## Which biaxial strain in the (0001) plane gives TiS2 (CdI2 type) the wanted in-plane stress

The aim is to find the biaxial strain in the (0001) plane at which the in-plane stress of TiS2 (CdI2 type) comes to 2.8 GPa, within 0.4 GPa, using PBE+D3(BJ) calculations in GPAW. Calculations can be carried out only at the following settings: -2.4, -1.2, +1.2 and +2.4 %.

The first run, at +1.2 %, gives 2.0 GPa.
At this stage the value is too low. Given that more stretching needs more tensile stress, +2.4 % is the setting to try next, and it gives 3.8 GPa.
None of the available settings gives a result within the tolerance. The target of 2.8 GPa falls between the results of the neighbouring settings +1.2 % and +2.4 %. +1.2 % is the closer of the two, with 2.0 GPa, and a straight line between both results meets the target at about +1.7 %.